Here 13 crystals of space group R3m are screened for a minimum direct gap of 0.946 eV, within 0.100 eV. The minimum direct gap of each candidate is computed separately with PBE in FLEUR MaX-R8.1. The candidates and their known mean atomic masses are listed below.

```
candidate	mean atomic mass (u)
ScTaPd2Pb2	142.2
Zn2TeS	72.6
NaBiSeS	85.8
AlInAsP	61.9
BaTiO3	46.6
NaPSeS	41.2
Ge3PbSe3S	86.8
NaCuBrCl	50.5
AlBiO3	56.8
ScAlGa2N4	33.4
GaAlAs2	61.6
NaSbSeS	63.9
NaAsSeS	52.2
```

The choice of candidates rests on earlier results for crystals of space group R3m. In these, the minimum direct gap is mostly smaller where the mean atomic mass is higher.

1. The search starts with Ge3PbSe3S, which gives 0.453 eV.
2. Since the result is too low, Zn2TeS is chosen next for its lower mean atomic mass of 72.6 u. It yields 0.316 eV.
3. The result for Zn2TeS moved away from the target, against the rule of thumb. The mean atomic mass is therefore not all that counts. Being below the target, this calls for a candidate with a lower mean atomic mass. NaAsSeS, at 52.2 u, gives 1.570 eV.
4. Line through the last two results: mean atomic mass ≈ 62.4 u. Nearest candidate left is AlInAsP at 61.9 u. It gives 1.035 eV.

This value is within the tolerance. The search thus ends after four runs with this crystal.